Maximum zone-centre phonon frequency without LO shift of SiC (P3m1) as a function of strain along [11-20] under uniaxial stress

Runs in the unnamed plane-wave code with r2SCAN are used to find the strain along [11-20] under uniaxial stress at which the maximum zone-centre phonon frequency without LO shift of SiC (P3m1) comes to 933 cm⁻¹, to within 1 cm⁻¹. The available settings are -3, -1.5, 0, +1.5 and +3 %, and no others.

The first run, at 0 %, gives 944 cm⁻¹.

Too high. The direction is not yet known, so a second run is made at −1.5 %. It gives 950 cm⁻¹.

Drawing a straight line through the last two results puts the target near +2.8 %. At +3 %, the nearest available, the value is 934 cm⁻¹.

The result is within the tolerance. The search is complete after three runs.